## In2Au (antifluorite): setting the electron mean free path at 300 K by biaxial strain in the (001) plane

The question is which biaxial strain in the (001) plane brings the electron mean free path at 300 K of In2Au (antifluorite) to 15.03 nm, within 0.05 nm. Calculations with r2SCAN in the unnamed code answer it. Runs are possible only at -0.8, 0, +0.8 and +1.6 %.

The search starts at +1.6 %. The result is 14.31 nm. The first setting lay at the edge of the range. The resulting value was too low. The search could only continue in one direction. It continued with 0 %. The value there is 15.05 nm. This is within the tolerance. The search ends. By interpolation, the setting for exactly 15.03 nm is about +0.043 %.